# Matching a desired band gap within a set of crystals of space group I-4

Among 9 crystals of space group I-4, one with a band gap of 2.178 eV (tolerance 0.100 eV) is sought. Candidates are calculated one after the other with HSE06 in VASP. The geometries were taken from an earlier relaxation with r2SCAN. Each candidate's mean atomic mass, which is known beforehand, is given below.

| candidate | mean atomic mass (u) |
|---|---|
| CuAgHgSnS4 | 77 |
| ScAlIn2N4 | 45 |
| CuAgHgSnSe4 | 101 |
| Zn2SiSnSb4 | 96 |
| AlAgSiSe4 | 68 |
| LiGaSiSe4 | 60 |
| Hg2GeSnAs4 | 112 |
| BeSn2PbAs4 | 94 |
| CuAgHgSnTe4 | 125 |

For crystals of space group I-4, previous results indicate that the band gap is mostly smaller where the mean atomic mass is higher. This trend is used to choose candidates.

The first candidate is Hg2GeSnAs4, and its band gap comes out as 0.000 eV. That is below the target, so we choose AlAgSiSe4, whose mean atomic mass of 68 u is lower. It gives 2.885 eV. Following a straight line through the last two results, the target should lie near a mean atomic mass of 79 u. The closest remaining candidate, CuAgHgSnS4 at 77 u, gives 0.778 eV. Taken together, the results and the search rule indicate that the wanted crystal should have a mean atomic mass in the range from 68 u to 77 u. None of the untried candidates has a mean atomic mass in this range, so the search stops here. Of all crystals computed, AlAgSiSe4 came closest, with 2.885 eV.